The question was at which thickness of a film with (100) faces the mean nearest-neighbour distance of TaWSi2Ge2 (C2/m) reached 2.565 Å, within 0.005 Å. I answered it with calculations using PBE in the unnamed plane-wave code. I was limited to runs at 4.1, 8.2, 12.3 and 16.4 Å, so no intermediate settings were tried.

At 8.2 Å, the first result was 2.609 Å. The value was above the target, but a single run gave no direction, so I tried 16.4 Å as well. That gave 2.654 Å. The step had been in the wrong direction, so I turned around and ran 4.1 Å on the other side. That gave 2.563 Å. The result was within the tolerance, which ended the search after three runs.

For reference, these were all the runs, in the order they were done:

```
thickness (Å)  mean nearest-neighbour distance (Å)
8.2                                          2.609
16.4                                         2.654
4.1                                          2.563
```